Calculations with HSE06 in VASP are made, candidate by candidate, to find which of 9 crystals of space group C2/m reaches a band gap of 2.697 eV within 0.200 eV. The geometries used here were obtained from an earlier relaxation with PBEsol. The mean atomic mass is already known for each candidate and is listed below.

```
candidate,mean atomic mass (u)
Li3Al2GaO6,20
Al4RuOs,67
Na3In2CoO6,38
YSc2Al3N6,29
AgInTe2,119
YSc3Al2N6,30
LiO,11
Sc3Al2BN6,24
HfSn3O8,55
```

The choice is guided by earlier results for crystals of space group C2/m, in which a higher mean atomic mass mostly came with a smaller band gap.

1. The band gap of Na3In2CoO6, taken first, comes out as 4.052 eV.
2. As the last value lies above the target, HfSn3O8, with a higher mean atomic mass of 55 u, follows. It yields 3.700 eV.
3. With the result too high, Al4RuOs is calculated next, as its mean atomic mass of 67 u is higher. The value obtained is 0.774 eV.

In total, three runs were made. According to the results and the rule of the search, the mean atomic mass of the wanted crystal should lie between 55 u and 67 u. Since no untried candidate has a value in that range, the search is stopped. The nearest result was that of HfSn3O8, 3.700 eV.